# A search over crystals of three elements for a target mean nearest-neighbour distance

We have 10 crystals of three elements. We want one with a mean nearest-neighbour distance of 2.4007 Å, give or take 0.0300 Å. Each candidate is calculated separately with MACE-MPA-0 in MACE.

For each candidate, the mean atomic mass is already known. Here it is:

\begin{tabular}{lr}
\hline
candidate & mean atomic mass (u) \\
\hline
Lu2Ge2O7 (Fd-3m) & 55.2 \\
Fe2PdRh (P4/mmm) & 80.3 \\
Y3In2N5 (Immm) & 56.6 \\
HfTi2O5 (Cm) & 44.3 \\
Al4CoPt (I422) & 60.3 \\
Al3InS6 (R3) & 38.8 \\
MgZn5O6 (P3m1) & 37.3 \\
Nb6AlPt (Pm-3) & 97.4 \\
Rb3CeF6 (Fm-3m) & 51.1 \\
ZrSi2N4 (Cc) & 29.1 \\
\hline
\end{tabular}

Here is a rule of thumb for crystals of three elements. When the mean atomic mass is higher, the mean nearest-neighbour distance is mostly larger, too. Earlier results support this, and we use it to choose.

We start with HfTi2O5. The result is 2.0008 Å.

We fell short. So we pick Al4CoPt, which has a higher mean atomic mass of 60.3 u. The result is 2.5469 Å.

Fit a line through the two latest results. It suggests a mean atomic mass of roughly 56.0 u. Among the rest, Y3In2N5 is closest with 56.6 u. That gives 2.3807 Å.

This meets 2.4007 Å within the tolerance. So the search has found its crystal.